**Which biaxial strain in the (100) plane yields the wanted band gap in HfSeS (P2/m)**

At what biaxial strain in the (100) plane does the band gap of HfSeS (P2/m) reach 0.719 eV, within 0.005 eV? Calculations with r2SCAN+rVV10 in VASP answer this. The structures were relaxed beforehand with PBE+D3(BJ). Runs are possible only at 0, +0.75, +1.5 and +2.25 %.

Start at +1.5 %. This gives 0.755 eV.
The value is too high. One run cannot tell the direction. We try 0 % next and get 0.688 eV.
A straight line through the last two results points to +0.69 %. The nearest setting we can use is +0.75 %. It gives 0.722 eV.
With 0.722 eV, the run at +0.75 % meets the target of 0.719 eV. In total, three runs were needed.